Sifting through crystals that contain tantalum in pursuit of a given formation energy

Calculations with PBEsol in VASP 6.6.1, made one candidate at a time, are used to find which of 11 crystals that contain tantalum reaches a formation energy of −0.9591 eV/atom, within 0.0500 eV/atom. The table that follows sets out the mean nearest-neighbour distance for each candidate, taken from earlier calculations.

```json
[
  {"candidate": "Ta2NbW2C5 (R-3m)", "mean nearest-neighbour distance (Å)": 2.19},
  {"candidate": "Ta2Nb3 (R-3m)", "mean nearest-neighbour distance (Å)": 2.80},
  {"candidate": "TiTaN2O (Fmmm)", "mean nearest-neighbour distance (Å)": 2.01},
  {"candidate": "Zr2TaB6 (R-3m)", "mean nearest-neighbour distance (Å)": 2.02},
  {"candidate": "Ta2NbP3 (P-62m)", "mean nearest-neighbour distance (Å)": 2.52},
  {"candidate": "Ta4WMo3N8 (C2/m)", "mean nearest-neighbour distance (Å)": 2.18},
  {"candidate": "TaNb5C3N3 (P31m)", "mean nearest-neighbour distance (Å)": 2.19},
  {"candidate": "Zr2TaC2N (P-3m1)", "mean nearest-neighbour distance (Å)": 2.27},
  {"candidate": "TiTaW2 (Pmmm)", "mean nearest-neighbour distance (Å)": 2.74},
  {"candidate": "LaTa3Pb3O12 (R3m)", "mean nearest-neighbour distance (Å)": 2.06},
  {"candidate": "TaAl2Ru3 (P4/mmm)", "mean nearest-neighbour distance (Å)": 2.62}
]
```

Earlier results for crystals that contain tantalum show that those with a larger mean nearest-neighbour distance mostly have a higher formation energy as well, which helps to guide the choice.

Beginning with Ta4WMo3N8, we obtain a formation energy of −0.8930 eV/atom. That is too high, so the next candidate should have a smaller mean nearest-neighbour distance: Zr2TaB6, with 2.02 Å. It gives −0.9698 eV/atom. This crystal is the one the search set out to find.